Screening crystals that contain oxygen for a chosen density

One at a time, 12 crystals that contain oxygen are calculated with PBE in Quantum ESPRESSO 7.5 until one has a density of 7.1 g/cm³, within 0.3 g/cm³.

Known values of mean atomic mass for the candidates:

| candidate | mean atomic mass (u) |
|---|---|
| TaPb2AsO6 (Fm-3m) | 76.63 |
| KAg2AsO4 (I-42m) | 49.22 |
| CrIrO4 (Cmmm) | 51.37 |
| NaO (Immm) | 19.49 |
| TaPbO3 (cubic perovskite) | 87.23 |
| MgFeO2 (P4/mmm) | 28.04 |
| La2AlBiO6 (R-3) | 60.98 |
| CsLiMoO4 (I-4) | 42.83 |
| Y3ScIn4O12 (R3) | 48.15 |
| NbO (Pm-3m) | 54.45 |
| TiInO3 (R3c) | 42.14 |
| Na7InO4 (Cmmm) | 28.31 |

The choice is guided by earlier results for crystals that contain oxygen: where the mean atomic mass is higher, the density is mostly higher as well.

Calculated first, Na7InO4 gives 2.6 g/cm³.

Too low. Moving to a higher mean atomic mass, the next candidate is La2AlBiO6 (60.98 u), which yields 7.1 g/cm³.

This is the crystal that was looked for, and the search ends.